## Locating a crystal of required Debye temperature among crystals of space group P-4m2

The task is to find, among 11 crystals of space group P-4m2, one with a Debye temperature of 279 K ± 30 K. The candidates are calculated one after another with PET-OMAD-S in UPET 0.3.1. Earlier calculations give the following values of volume per atom for the candidates.

```
candidate   volume per atom (Å³)
Sc2NiPdSb2                19.579
GaInP2                    22.669
SiC3                       7.926
Zn4Se3S                   21.541
Ga2PN                     15.352
SnC3                      10.155
GeC3                       8.524
TiAl2W5                   15.227
MgZnTe2                   30.595
NbVFe2Sb2                 16.396
GaBN2                      8.359
```

For crystals of space group P-4m2, earlier results suggest that a larger volume per atom usually comes with a lower Debye temperature, so the choice follows that trend.

The first candidate is GaBN2. Its Debye temperature comes out as 910 K. The value is too high. Moving to a larger volume per atom, we calculate Sc2NiPdSb2, whose volume per atom is 19.579 Å³, and obtain 340 K. A linear estimate places the target near a volume per atom of 20.780 Å³. The next candidate is Zn4Se3S (21.541 Å³), the closest of those remaining, with a result of 288 K. Since this value is within the tolerance of the target, the crystal is the one sought, found after three runs.